**Search over pressure for a given density of Li2CN2 (I4/mmm)**

The aim of this series of runs is to find the pressure at which the density of Li2CN2 (I4/mmm) reaches 1.700 g/cm³, within 0.010 g/cm³. Each run is a PBEsol calculation in VASP. Because runs are possible only at 0, 3, 6 and 9 GPa, any setting outside this list lies beyond what the data set can address.

At 0 GPa, the starting point, the calculation yields 1.536 g/cm³. The result up to here was too low. Given that pressure raises the density, the appropriate next setting was 3 GPa, and it gave 1.625 g/cm³. A linear estimate from the last two runs places the target near 5.5 GPa, so the next run is made at the nearest available setting, 6 GPa. It yields 1.704 g/cm³. This meets the target of 1.700 g/cm³ within the tolerance, and the search stopped after three runs in total.